Finding the strain along [0001] under uniaxial stress that gives GaBP2 (P3m1) the right band gap

Calculations with HSE06@PBE in GPAW are used to track down the strain along [0001] under uniaxial stress at which the band gap of GaBP2 (P3m1) comes to 1.12 eV, allowing a margin of 0.01 eV. All values refer to crystal structures that were relaxed beforehand with PBE. Runs are available at -2, -1, 0, +1 and +2 % and at no other settings.

To begin with, a run at +2 % gives 0.95 eV. The search began at the edge of the range, where the result turned out too low. That narrowed the options to settings on one side only, and the following run, with 0 %, gives 1.07 eV. Fitting a straight line to the last two points puts the target near -0.8 %. At -1 %, the nearest setting available, the result is 1.12 eV. This result is close enough to the target of 1.12 eV, and the search stops.

For reference, all of these runs are collected here in the sequence in which they were made.

```
strain (%)  band gap (eV)
2                    0.95
0                    1.07
-1                   1.12
```